Which of 13 crystals that contain nitrogen had an elastic constant C13 of 153.3 GPa, within 4.0 GPa? The elastic constant C13 was calculated for one candidate at a time with PET-OMAD-S in UPET. Below are the candidates together with their formation energy, as found in earlier calculations.

| candidate | structure | formation energy (eV/atom) |
|---|---|---|
| Nb6C5N | P-31m | -0.7124 |
| ZrHfTi2N4 | R3m | -1.9301 |
| Sc2AlBN4 | P4/mmm | -0.8343 |
| ZnGeN2 | R-3m | 0.0449 |
| Ta2WN3 | P-6 | -0.9689 |
| TaNb2CN2 | P-6m2 | -1.0321 |
| TiAlN2 | P-4m2 | -1.3543 |
| Al2GaInN4 | P-42m | -0.8478 |
| Zr3Ge3N8 | R3 | -0.7452 |
| TaNbN | P3m1 | -0.9675 |
| AlCN2 | P6_3/mmc | -0.2583 |
| Ti3Nb2CN4 | R3m | -1.4694 |
| ZrSiN2 | P4/mmm | -0.7687 |

Previous calculations on crystals that contain nitrogen had shown a tendency for the elastic constant C13 to be lower when the formation energy was higher. That tendency guided which candidate came next.

ZnGeN2 was calculated first. Its elastic constant C13 came to 80.6 GPa. Since the value was below the target, Nb6C5N was tried next, with a lower formation energy of -0.7124 eV/atom. The result was 155.7 GPa. The match was close enough to 153.3 GPa, and the search among the crystals ended with this one.